# Crystals that contain molybdenum: identification of a crystal with a specified Young's modulus

A crystal with a Young's modulus of 328.77 GPa (tolerance 20.00 GPa) is sought among 15 crystals that contain molybdenum. Each candidate is calculated in turn, using MACE-MPA-0 in MACE. From earlier calculations, the volume per atom is available for every candidate. These values are tabulated below.

```
candidate        structure  volume per atom (Å³)
MnMoS3              P2_1/m                17.615
Ta2NbMoC4             Cmm2                11.351
Hf2Mo3N5            I4/mmm                11.085
TaMoAs4               P2/m                17.660
PdMo3           Cu3Au type                15.621
Li3ScMo2As2O14         P-1                12.528
W2Mo3N5              P-6m2                 9.901
PtWMoSi3              Amm2                14.296
ReW6Mo               P-4m2                16.079
CrNi6Mo             P2_1/m                11.584
Fe2CoMo3B3            Amm2                10.188
NbMo2N3              P-3m1                10.300
TaMo2N3              P-62m                10.300
TiMoCN                P3m1                10.166
NbMo3                Pm-3n                16.993
```

Earlier results for crystals that contain molybdenum show that those with a larger volume per atom mostly have a lower Young's modulus. This trend, which holds for crystals that contain molybdenum, was used to guide the choice. Starting with Li3ScMo2As2O14, a Young's modulus of 90.69 GPa is obtained. To raise the value, W2Mo3N5 is calculated (volume per atom 9.901 Å³, smaller): 529.51 GPa. The target corresponds, by a straight line through the two latest results, to a volume per atom of about 11.103 Å³. Hf2Mo3N5 is closest at 11.085 Å³. It gives 254.98 GPa. Since the result is too low, TiMoCN follows, its volume per atom being smaller at 10.166 Å³. It gives 309.22 GPa. With this result the search ends, since this crystal is the one being looked for.